# Finding a target density within crystals that contain platinum

The question is which of 9 crystals that contain platinum reaches a density of 11.65 g/cm³, within 0.40 g/cm³. I compute the candidates one by one with mBEEF in VASP.

I already have the mean atomic mass for every candidate, as listed here.

```
candidate  structure  mean atomic mass (u)
Ta2Al3Pt    P6_3/mmc                106.32
Ta2Pt         I4/mcm                185.66
Ba2NiPtO6       P3m1                 62.44
PtRu       CsCl type                148.07
Ca2NiPtO6      P-3m1                 42.99
CuPt       CsCl type                129.31
GaPt       CsCl type                132.40
AlPt       CsCl type                111.03
Ta4NiPt         I422                162.93
```

For crystals that contain platinum, a higher mean atomic mass has mostly gone with a higher density in earlier results, and this guided my choice. Ba2NiPtO6 comes first, and its density is 7.08 g/cm³. To bring the value up, I pick Ta2Al3Pt, with a higher mean atomic mass (106.32 u), and get 11.72 g/cm³. This is the crystal I was looking for.